**A screen of crystals that contain carbon by bulk modulus**

The task is to find, among 10 crystals that contain carbon, one with a bulk modulus of 270.0 GPa, to within 9.0 GPa. Each candidate is calculated separately with PBEsol in the unnamed code. For each candidate, the formation energy is already known from previous calculations:

| candidate | structure | formation energy (eV/atom) |
|---|---|---|
| TiMoCN | P4mm | -0.8074 |
| Ta3MoC4 | Pmmm | -0.4901 |
| Ti4C3N | Pm-3m | -1.2114 |
| TaSiC2 | P6_3mc | 0.0978 |
| Ta8B3C | P422 | -0.4717 |
| Si5Ge4C | Imm2 | 0.1329 |
| LaRuC | P4/nmm | -0.0453 |
| HfNbC | R3m | -0.5944 |
| TiZnCo6C2 | P4/mmm | -0.2068 |
| Ti7VC4 | R3m | -0.6851 |

Earlier data on crystals that contain carbon show a tendency that helps here. Those with a higher formation energy mostly have a lower bulk modulus, and the next candidate is chosen accordingly. The first candidate is TaSiC2, with a bulk modulus of 209.6 GPa. The value is too low. A lower formation energy should help, so TiZnCo6C2 (-0.2068 eV/atom) is next. Its result is 257.0 GPa. The result falls short, and the next choice is Ta8B3C, whose formation energy of -0.4717 eV/atom is lower. It yields 270.7 GPa. This crystal meets the target of 270.0 GPa, and the search stops after three runs.